### A worked search: matching a target lattice parameter a among crystals with the rock-salt structure

Our question: among 10 crystals with the rock-salt structure, which one has a lattice parameter a of 5.5647 Å, to within 0.0600 Å? Each candidate is calculated separately with PET-OMat-S in UPET.

We already have the mean atomic mass for all the candidates, as listed here.

| candidate | mean atomic mass (u) |
|---|---|
| GdBi | 183.12 |
| LaP | 84.94 |
| YS | 60.48 |
| TmAs | 121.93 |
| KCl | 37.27 |
| LiBr | 43.42 |
| TmSb | 145.34 |
| SmO | 83.18 |
| BeSe | 43.99 |
| VC | 31.48 |

Among crystals with the rock-salt structure, earlier results show that the lattice parameter a is mostly larger when the mean atomic mass is higher. This guides our choice of candidate.

We start with LaP. The calculation gives 6.0522 Å. We are above the target, so we go to BeSe, whose mean atomic mass of 43.99 u is lower. This gives 4.9218 Å. If the mean atomic mass and the result were linked by a straight line, the target would sit at about 67.28 u. We choose YS, whose mean atomic mass of 60.48 u is closest, and get 5.5265 Å. We are now close enough to the target of 5.5647 Å, and this crystal is the one we wanted.